The aim is to find the share of Sr replaced by La that brings the bulk modulus of Sr (fcc) to 12 GPa within 1 GPa, using PET-OMAD-S calculations performed in UPET. The available runs are restricted to the settings 0, 50, 75 and 100 %.

The search starts at 100 %, where the result is 28 GPa. Because the initial run was made at the extreme setting and its value was too high, the search could continue in one direction only. At 75 % the value is 21 GPa. A straight line through the last two runs reaches the target at about 43 %. The nearest available setting is 50 %, which gives 18 GPa. The last change went the right way but fell short, so the next run is made further on, at 0 %. It gives 12 GPa. The value is within the tolerance of the target, so the search stops here, after four runs in total.